The task is to find which of 12 crystals that contain gallium has an effective hole mass of 0.574 mₑ, within 0.020 mₑ. The effective hole mass is calculated for one candidate at a time, with LDA in GPAW 26.7.0. The calculations use crystal structures that had already been relaxed with another method, PBEsol. From earlier calculations, the band gap of each candidate is already known, and the values are listed below.

```json
[
  {"candidate": "Sc2AlGaS6", "structure": "R3", "band gap (eV)": 1.384},
  {"candidate": "Ga3AlN4", "structure": "Pm", "band gap (eV)": 2.568},
  {"candidate": "Al10GaInN12", "structure": "C2/m", "band gap (eV)": 3.289},
  {"candidate": "BaGa2O4", "structure": "Cc", "band gap (eV)": 2.956},
  {"candidate": "AlGa5N6", "structure": "Cm", "band gap (eV)": 2.248},
  {"candidate": "Ga4As3P", "structure": "Pc", "band gap (eV)": 0.646},
  {"candidate": "NaLi3Ga4S8", "structure": "P-4", "band gap (eV)": 2.665},
  {"candidate": "Ga3AlN4", "structure": "Amm2", "band gap (eV)": 2.393},
  {"candidate": "Al3Ga2InP6", "structure": "Cm", "band gap (eV)": 1.333},
  {"candidate": "GaAlN2", "structure": "Pmc2_1", "band gap (eV)": 3.134},
  {"candidate": "Al7Ga2As6P3", "structure": "Cm", "band gap (eV)": 1.302},
  {"candidate": "Sc2AlGaSe6", "structure": "R3", "band gap (eV)": 0.737}
]
```

To decide which candidate to try, we rely on earlier results for crystals that contain gallium, in which those with a larger band gap mostly also have a larger effective hole mass.

The search starts with AlGa5N6, for which the result is 0.423 mₑ. Since the result is below the target, we turn to a crystal with a larger band gap, namely NaLi3Ga4S8 (2.665 eV). It gives 0.579 mₑ. We have therefore found the crystal in question and can stop here.